**What share of Al replaced by In brings ScAl3 (Cu3Au type) to the wanted Young's modulus**

We look for the share of Al replaced by In that brings the Young's modulus of ScAl3 (Cu3Au type) to 101 GPa, allowing a deviation of 5 GPa. Each run uses PBEsol in VASP. Runs are possible at 0, 33.3, 66.7, 83.3 and 100 % and at no other setting.

The first run, at 33.3 %, gives 140 GPa. This is too high, and a single run does not show which way to go, so a second run is made at 66.7 %. It gives 99 GPa.

Since this value lies within the tolerance, no further run is needed. The exact value of 101 GPa would lie at about 65.1 %, by interpolation between the runs.